### Crystals of space group Cmmm: selection by transverse speed of sound

This section searches 13 crystals of space group Cmmm for a crystal with a transverse speed of sound of 3.15 km/s, allowing a deviation of 0.05 km/s. Calculations with PET-OMat-S in UPET 0.3.1 are carried out for one candidate after another.

From earlier calculations, the mean nearest-neighbour distance is known for every candidate. The values are shown below.

```
candidate	mean nearest-neighbour distance (Å)
TaNbAl10Pt4	2.630
Fe2NiW2	2.562
MnFe14Co	2.452
Nb3MoO8	2.051
MnZn6	2.628
AlInCo4B4	2.027
Y2MgNiCu	2.755
CoCu3	2.486
ZrTi2NbB8	1.980
Zr2ZnInNi	2.643
Al2CoNi	2.481
Fe2Ni9Pt	2.476
Ge4SeS3	2.730
```

Earlier results for crystals of space group Cmmm indicate that the mean nearest-neighbour distance and the transverse speed of sound mostly move in opposite directions. Candidates with a larger mean nearest-neighbour distance are therefore expected to have a lower transverse speed of sound.

The first candidate is Fe2NiW2, whose transverse speed of sound comes out as 2.51 km/s. The result lies below the target, so the search turns to MnFe14Co, whose mean nearest-neighbour distance of 2.452 Å is smaller. Its calculated value is 3.20 km/s. Since this result is within the tolerance of the target value, the search among the candidates is complete.